Looking through crystals of space group P4/nmm for a given band gap

Using LDA in Quantum ESPRESSO, we calculate the band gap of 10 crystals of space group P4/nmm one at a time until one comes to 1.889 eV, within 0.100 eV. The geometries were not relaxed in this step, but earlier with PBE. Each candidate comes with a known mean atomic mass, as listed below.

\begin{tabular}{lr}
\hline
candidate & mean atomic mass (u) \\
\hline
LaZnSbS & 89.53 \\
AuPd & 151.69 \\
LaPt2SiGe & 125.96 \\
MgSnO2 & 43.75 \\
LaCuSO & 62.63 \\
LaZnSbO & 85.51 \\
Zn3SiO5 & 33.80 \\
BaBrF & 78.74 \\
LiLaSO & 48.48 \\
Cu2As & 67.34 \\
\hline
\end{tabular}

To choose the next candidate, we rely on a trend seen in earlier results for crystals of space group P4/nmm: a higher mean atomic mass mostly comes with a smaller band gap.

For the first candidate, LaZnSbS, the calculation gives 0.000 eV. That is too low, so next comes a crystal with a lower mean atomic mass: MgSnO2, whose mean atomic mass is 43.75 u. It gives 1.948 eV. The value agrees with the target within the tolerance, and the search is complete after two runs.